Setting the maximum zone-centre phonon frequency without LO shift of SiGeO4 (Cmmm) by strain along [010] under uniaxial stress

This memo tracks a search on SiGeO4 (Cmmm). The strain along [010] under uniaxial stress is varied until the maximum zone-centre phonon frequency without LO shift is 834.7 cm⁻¹ within 1.0 cm⁻¹. All runs use PBE in VASP. Results can be obtained only for 0, +1, +2 and +3 %.

Run 1 at 0 % gives 845.6 cm⁻¹. The first run used a setting at the end of the range. Its result was too high. Only settings on one side remain. The next run uses +2 %. It gives 825.4 cm⁻¹. The last two points, joined by a straight line, hit the target near +1.1 %. Next run: +1 %. Result: 834.8 cm⁻¹. This is within the tolerance. The search ends after three runs.

The runs above are summarized in the table below, oldest first.

| strain (%) | max. phonon at Γ, no LO shift (cm⁻¹) |
|---|---|
| 0 | 845.6 |
| 2 | 825.4 |
| 1 | 834.8 |